# Setting the minimum direct gap of MgZnPbS3 (Imm2) through control of pressure

This section determines the pressure at which the minimum direct gap of MgZnPbS3 (Imm2) reaches 1.63 eV, within 0.01 eV. The answer is obtained from PBE calculations in Quantum ESPRESSO. The available runs are restricted to the settings 0, 2, 4 and 6 GPa.

The search starts at 0 GPa, where the result is 1.75 eV. Because the initial run was made at the extreme setting and its value was too high, the search could continue in one direction only. At 2 GPa the value is 1.69 eV. A linear estimate from the last two runs places the target near 4.0 GPa. The closest setting available, 4 GPa, yields 1.63 eV. With this result the target of 1.63 eV is met within the tolerance, and the search ends.